Finding a crystal with a required mean nearest-neighbour distance among crystals that contain aluminium

In this example we ask which of 10 crystals that contain aluminium has a mean nearest-neighbour distance of 2.5970 Å, within 0.0300 Å. The mean nearest-neighbour distance is calculated for one candidate at a time, using PET-OMat-S in UPET. To guide the search we use the mean atomic mass, which is known for each candidate and shown in the following table.

```
candidate          mean atomic mass (u)
Al2InN3 (Immm)                    35.13
AlInCu2Se4 (I-4)                  73.10
Al2GaBSb2As2 (Cm)                 65.98
ScAl2In3N6 (Cm)                   43.95
NbAlRu2 (Heusler)                 80.51
Al8Pt3Ru5 (Pm-3m)                 81.65
Al2GaIn3N6 (C2/m)                 46.02
Al2Ga2SbAs3 (Cm)                  67.49
Al5In2Sb5P2 (Cm)                  73.95
Al7Ag (R-3m)                      37.09
```

Among crystals that contain aluminium, a higher mean atomic mass has mostly gone together with a larger mean nearest-neighbour distance in earlier results. This helps us decide which candidate to try next.

Our starting candidate is Al2InN3, whose mean nearest-neighbour distance is found to be 2.0566 Å. The result lies below the target. We therefore turn to AlInCu2Se4, which has a higher mean atomic mass of 73.10 u, and obtain 2.4632 Å. The result falls short of the target. Following the rule of thumb, we move to a higher mean atomic mass and calculate NbAlRu2, whose mean atomic mass is 80.51 u. The result is 2.6834 Å. Assuming a straight line through the two most recent points, the target should correspond to a mean atomic mass of about 77.60 u. We therefore calculate Al5In2Sb5P2, whose mean atomic mass of 73.95 u is closest, and obtain 2.5731 Å. Its value matches the target of 2.5970 Å within the tolerance, so this crystal is the one we sought.